Goal: among 8 crystals that contain gallium, a crystal with a band gap of 1.067 eV (within 0.080 eV). Each candidate was run singly with LDA in SIESTA 5.4.2. Geometry: relaxed with PBE prior to the calculations recorded here.

Known beforehand, the mean atomic mass of each candidate is listed below.

| candidate | mean atomic mass (u) |
|---|---|
| GaTlSe2 (I222) | 108 |
| GaNi (CsCl type) | 64 |
| GaSb (zinc blende) | 96 |
| AlGa2SbAs2 (Cm) | 73 |
| ScAlGaN3 (P3m1) | 31 |
| Ga5InP6 (Cm) | 54 |
| Sc2GaN3 (P3m1) | 34 |
| Ga4InSb5 (R3m) | 100 |

Guide for the choice: in earlier results for crystals that contain gallium, those with a higher mean atomic mass mostly had a smaller band gap.

Started with GaNi, which gave 0.000 eV. Result too low. Moved to a lower mean atomic mass with ScAlGaN3 (31 u): 2.620 eV. Fitting a straight line to the last two results pointed to a mean atomic mass of about 51 u. Next was Ga5InP6, with 54 u, the nearest available. Result: 1.037 eV. That matched the target of 1.067 eV within the tolerance, and the search among crystals stopped here.